Problem: at which biaxial strain in the (001) plane does the density of GaIn3Sb2As2 (P-4m2) reach 5.30 g/cm³, to within 0.01 g/cm³? We answer this with PBE calculations in VASP. Keep in mind that calculations are available only at -0.75, 0, +0.75 and +1.5 %, so the answer has to be one of these settings.

The first run, at 0 %, gives 5.34 g/cm³. So far the result is too high. Recall that stretching a crystal usually lowers its density. Following that, we try +1.5 % next and obtain 5.26 g/cm³. Fitting a straight line to the last two results suggests +0.75 %. Rounding to the nearest available setting, we run +0.75 % and get 5.30 g/cm³. The result lies within the tolerance, and we are done.